Among 15 crystals that contain zirconium, the one with a mean nearest-neighbour distance of 2.70 Å, within 0.03 Å, was sought by calculating one candidate after another with PBE in VASP.

For every candidate, the table below gives the mean atomic mass, which was known beforehand.

```
candidate   structure  mean atomic mass (u)
ZrTa2N3          C2/m                    83
ZrGe2Sn         P-4m2                    89
Zr3Ti3MoN7         Cm                    44
ZrHf3N2            Cc                   109
BaZrRuPbO6       P4mm                    63
ZrHfS4             Pc                    66
ZrTa2HgO8          Cm                    65
ZrHfGe2O8        C222                    45
ZrTiCrN3         P3m1                    39
Li2ZrNiO4        C2/m                    28
ZrV3Si4          Pmm2                    45
ZrNb2C3         P-3m1                    52
Zr3TiN4          R-3m                    47
ZrNb           P2_1/m                    92
Zr2SiGeO8         I-4                    34
```

Since earlier results for crystals that contain zirconium mostly pair a higher mean atomic mass with a larger mean nearest-neighbour distance, candidates were chosen with this in mind.

For ZrNb, the first candidate, the calculated mean nearest-neighbour distance is 2.86 Å. The value is too high, which points to a crystal with a lower mean atomic mass, and ZrTa2N3, whose mean atomic mass is 83 u, yields 2.20 Å. Drawing a straight line through the last two points gives a mean atomic mass of roughly 90 u for the target, and the nearest remaining candidate, ZrGe2Sn (89 u), yields 2.69 Å. The value is close enough to 2.70 Å to identify this crystal as the one sought, after three runs.